The aim is to find, among 12 crystals that contain lanthanum, a crystal whose effective electron mass is 1.37 mₑ within 0.04 mₑ. We calculate one candidate after another, using PBE in SIESTA.

From earlier calculations, the minimum direct gap of each candidate is already known, and the table below lists these values.

```
candidate   structure  minimum direct gap (eV)
La4S3N2          Pnnm                     1.68
NaLaHf2Se6       Amm2                     0.98
LaTaSn2O6        C2/m                     1.92
LaAsO4         Cmc2_1                     2.03
La5ScO9          P3m1                     3.33
Ba2LaNbSe6       C2/m                     0.39
LaAlO3           P3m1                     2.33
LaLuAl2O6      P4/mmm                     3.68
KLaHf2O6         Pmm2                     3.72
LaYMgO4          I4mm                     2.94
La3Ti2N3O4      I-4m2                     1.04
NaLaHf2O6        Amm2                     3.97
```

Previous results for crystals that contain lanthanum point to a simple trend, in which those with a larger minimum direct gap mostly also have a larger effective electron mass. The choice of candidates follows this trend.

1. Ba2LaNbSe6 goes first, with an effective electron mass of 0.37 mₑ.
2. The result is below the target, so we pick a crystal with a larger minimum direct gap. La5ScO9, at 3.33 eV, gives 1.74 mₑ.
3. Drawing a straight line through the last two points, we expect the target at a minimum direct gap of roughly 2.54 eV. LaAlO3, with 2.33 eV, is nearest among those left. Its result is 0.37 mₑ.
4. Going by a linear estimate through the last two results, the target lies at a minimum direct gap near 3.06 eV. Among the remaining crystals, LaYMgO4 is closest with 2.94 eV, and it gives 0.57 mₑ.

No untried candidate has a minimum direct gap between 2.94 eV and 3.33 eV, which is where the results so far and the search rule place the wanted crystal. The search therefore closes here, after four runs, with La5ScO9's 1.74 mₑ as the closest result.